Calculations with r2SCAN in the unnamed code are used to identify which of 9 crystals of space group P4/mmm has a Debye temperature of 239.69 K, to within 10.00 K. They are done one candidate at a time. The following table gives the volume per atom of the candidates, as obtained in earlier calculations.

| candidate | volume per atom (Å³) |
|---|---|
| HfNbGe2 | 18.9 |
| LaSc2S4Br | 29.5 |
| LaSc2S4Cl | 28.7 |
| TiSF2 | 17.5 |
| Al4GaCo5 | 11.3 |
| Al4Ni3Ru | 12.1 |
| TiAl6W | 15.1 |
| Li2MgHg | 18.6 |
| LaSc2S4I | 30.8 |

In earlier results for crystals of space group P4/mmm, the volume per atom and the Debye temperature mostly move in opposite directions: a larger volume per atom goes with a lower Debye temperature. This is used to select the next candidate.

We begin with LaSc2S4Br, which gives 253.85 K. The result exceeds the target. The next candidate therefore has a larger volume per atom: LaSc2S4I (30.8 Å³), which gives 236.81 K. Since this is within the tolerance, this crystal is the one that was looked for.